Which share of Mg replaced by Be gives the wanted lattice parameter c for MgTe (wurtzite)

The task is to find the share of Mg replaced by Be at which the lattice parameter c of MgTe (wurtzite) reaches 7.3336 Å, within 0.0050 Å. Calculations with HSE06 in VASP 6.6.1 answer it. Settings are fixed in advance. They are 0, 4.17, 6.25 and 12.5 %, and runs are possible at these only.

First run: at 6.25 %, the value is 7.3871 Å. The value is too high. With only one run, the right direction is unclear. The second run, at 0 %, gives 7.4392 Å. The last two runs define a straight line. It meets the target near 12.7 %. The run is made at 12.5 %, the nearest setting, and gives 7.3365 Å. This lies within the tolerance. The search took three runs.

The table lists all runs described above. They appear in the order they were made.

| share replaced (%) | c (Å) |
|---|---|
| 6.25 | 7.3871 |
| 0 | 7.4392 |
| 12.5 | 7.3365 |